Calculations with r2SCAN in the unnamed plane-wave code are used to determine the uniaxial strain along z at which the volume per atom of SiC (zinc blende) equals 10.24 Å³, within 0.02 Å³. It is assumed that runs are possible at -3, -2.5, -2, -1.5, -1, -0.5 and 0 % and at no other settings.

First, the calculation is carried out at -2.5 %. The result is 10.08 Å³. It is known that stretching a crystal usually gives it more volume. With the current value too low, the setting is therefore moved to -1.5 %, and 10.18 Å³ is obtained. If the last two points are joined by a straight line, the target is met at roughly -0.90 %. At -1 %, the nearest setting that can be used, the result is 10.23 Å³. This is within the tolerance, and the search is ended.